Which biaxial strain in the (100) plane gives SnSiO4 (Cmmm) a density of 5.56 g/cm³, to within 0.01 g/cm³? This is determined by calculations with PBE in SIESTA 5.4.2. Calculations are limited to -1.6, -0.8, 0, +0.8 and +1.6 %.

Run 1, at 0 %: 5.62 g/cm³. The result so far is too high, and stretching a crystal usually lowers its density. This points to +1.6 %. Result: 5.49 g/cm³. A linear estimate from the last two runs puts the target near +0.74 %. The next run is at +0.8 %, the closest setting available, and gives 5.56 g/cm³. This matches the target within tolerance. Three runs in total.